# Finding a suitable formation energy among crystals that contain lead

In this example we search 11 crystals that contain lead for one with a formation energy of −0.64 eV/atom, within 0.05 eV/atom. Each candidate's formation energy is calculated in turn with PBEsol in Quantum ESPRESSO 7.5.

We can make use of the mean atomic mass, which is known for every candidate and given in this table.

```
candidate    structure  mean atomic mass (u)
Fe2PbS2O          Pmmn                 66.50
Hg2GePbO6          R32                 77.70
ZrPtPb3S7         I4mm                 94.36
MgPbTeSe           R3m                109.52
CdSn3Pb2Te6     P4/mmm                137.38
PtPb4O6           R-3c                101.81
Sr2HfPbO6         P4/m                 65.69
Zr3Au4Pb2        P-62m                163.99
Ir2Pb2O5        P4/mmm                 97.65
Cs2GePbCl6       Fm-3m                 75.84
SnPb2SeS2       I4/mmm                112.70
```

In earlier results for crystals that contain lead, the mean atomic mass and the formation energy mostly rise together, with a higher mean atomic mass going with a higher formation energy. This tells us which candidate to pick.

The first candidate is CdSn3Pb2Te6. Its formation energy comes out as −0.31 eV/atom. That is too high, so we pick a crystal with a lower mean atomic mass: SnPb2SeS2, whose mean atomic mass is 112.70 u. It gives −0.52 eV/atom. Using a linear estimate from the last two results, the target should lie at a mean atomic mass of about 98.60 u. The nearest candidate left is Ir2Pb2O5, at 97.65 u, which gives −0.61 eV/atom. The result is near enough to −0.64 eV/atom, and this crystal is the one we wanted.